**Search over biaxial strain in the (0001) plane for a target in-plane stress of SiGe2Sn (P6_3mc)**

It is to be determined at which biaxial strain in the (0001) plane the in-plane stress of SiGe2Sn (P6_3mc) is 2.14 GPa, with a tolerance of 0.20 GPa. PBEsol calculations in GPAW are used for this. Runs are possible at -1.6, -0.8, +0.8 and +1.6 % and at no other settings.

A first run was made at -0.8 %, giving -1.22 GPa. With the value so far being too low, the search is moved towards +0.8 %, because more stretching needs more tensile stress. This run gives 1.16 GPa.

Drawing a straight line through the last two results gives about +1.46 % for the target. At +1.6 %, the nearest setting available, 2.25 GPa was found. This agrees with the target of 2.14 GPa within the tolerance. The search is therefore completed, after three runs.